Crystals of space group Pmmm: a search on maximum atomic spin moment

This page tracks a search among 9 crystals of space group Pmmm. The goal is a maximum atomic spin moment of 3.703 μB, give or take 0.050 μB. Candidates are calculated one by one with PBEsol in FLEUR MaX-R8.1.

For each candidate, the density of states near the Fermi level is known from earlier calculations. The table lists these values.

| candidate | DOS within 0.2 eV of the Fermi level (states/eV per atom) |
|---|---|
| FeCoNiPd | 0.734 |
| MnFeNi3Pd3 | 0.680 |
| FeCo2Pt | 0.989 |
| Fe3Pd4Pt | 0.806 |
| InNi3 | 1.082 |
| CoNiCuPt | 1.386 |
| Fe3Ni4Pt | 0.859 |
| MnFe2Ni5 | 0.972 |
| Co2PdPt | 1.164 |

We pick candidates using earlier results for crystals of space group Pmmm. In that group, a higher density of states near the Fermi level mostly means a smaller maximum atomic spin moment.

First up is Co2PdPt, with a maximum atomic spin moment of 1.895 μB.

Too low. We move to a lower density of states near the Fermi level and try FeCoNiPd (0.734 states/eV per atom). The result is 2.885 μB.

This is too low. So we pick a crystal with a lower density of states near the Fermi level: MnFeNi3Pd3, at 0.680 states/eV per atom. It gives 3.682 μB.

The result is close enough to the target. So this crystal is the one we wanted.